Adjustment of the share of Si replaced by Ge for a chosen lattice parameter c of PtSi (Pnma)

The question here is at which share of Si replaced by Ge the lattice parameter c of PtSi (Pnma) reaches 5.929 Å, within 0.002 Å. I answered it with PBEsol calculations in VASP. I could run the calculations only at the following settings: 0, 6.25, 12.5 and 25 %.

At 12.5 %, the first calculation yielded 5.935 Å. The result lay above the target, and with only one run the direction was unclear. A run at 0 % gave 5.912 Å. The results at 0 % and 12.5 % enclose the target. A run at 6.25 %, between them, gave 5.928 Å. This is within the tolerance, so the search ended there after three runs.